### Finding the strain along the line at right angles to a shortest lattice vector under uniaxial stress at which C (single layer) reaches a target mean nearest-neighbour distance

Using PBEsol in CP2K, I look for the strain along the line at right angles to a shortest lattice vector under uniaxial stress at which C (single layer) reaches a mean nearest-neighbour distance of 1.4247 Å, within 0.0006 Å. Runs are available at 0, +1, +2 and +4 % and at no other settings.

My first run is at +1 %. It gives 1.4276 Å. So far the result is too high. Because stretching a crystal usually moves its atoms apart, the next run used 0 %. It gives 1.4246 Å. It matches the target of 1.4247 Å within the tolerance. Search complete.